Goal: a minimum direct gap of 2.313 eV for Si (diamond), within 0.020 eV, by adjusting the thickness of a hydrogen-capped film with (111) faces. All runs use r2SCAN in GPAW. The workflow only runs at a fixed set of settings, so I can choose among 6.3, 9.4, 12.6 and 15.7 Å and no other values.

My first run is at 9.4 Å and gives 2.129 eV.

That is too low, and one run does not tell me which way to go, so I make a second run at 6.3 Å. It gives 2.325 eV.

The value is within the tolerance, which completes the search in two runs.